A screen of crystals with the cubic perovskite structure for a chosen Young's modulus

The task is to find, among 11 crystals with the cubic perovskite structure, a crystal with a Young's modulus of 111 GPa, within 10 GPa. Each candidate is calculated in turn with LAK in VASP. From earlier calculations we already know the formation energy of each candidate:

```
candidate  formation energy (eV/atom)
KTaO3                          -3.038
SnPbO3                         -1.731
SrHfSe3                        -1.560
SrHfS3                         -1.972
HfPbO3                         -2.924
PbZrO3                         -2.806
KHgCl3                         -1.311
LiSrH3                         -0.611
KPbCl3                         -1.728
SrHfO3                         -3.740
SrZrO3                         -3.613
```

Earlier results for crystals with the cubic perovskite structure show that those with a higher formation energy mostly have a lower Young's modulus. We use this to guide the choice. The search begins with HfPbO3, which gives 242 GPa. We need to come down, so we try a higher formation energy: KPbCl3 at -1.728 eV/atom, which gives 21 GPa. Drawing a straight line through the two latest results suggests a formation energy of about -2.215 eV/atom. The closest remaining candidate is SrHfS3 (-1.972 eV/atom), which gives 109 GPa. That meets the target of 111 GPa, and this crystal is the one we were after.